The shear modulus of W2MoO9 (Cmmm) is to be brought to 38.52 GPa, within 2.00 GPa, by adjusting the share of O replaced by S. All runs use PET-MAD-S 1.6 in UPET 0.3.1. The admissible settings are limited to 33.3, 66.7, 88.9 and 100 %.

At 33.3 %, the initial calculation yields 76.84 GPa.

An extreme setting was used for the first run, and the resulting value exceeded the target. The remaining settings all lie on one side of it. Of these, 66.7 % came next and gave 63.25 GPa.

The last step went in the right direction but not far enough, so 88.9 % is tried next. It gives 52.54 GPa.

Moving further in the same direction, the next run is made at 100 %, with the result 37.64 GPa.

The target is thereby reached within the tolerance, which ends the search after a total of four runs.

By interpolation, a value of precisely 38.52 GPa corresponds to roughly 99.3 %.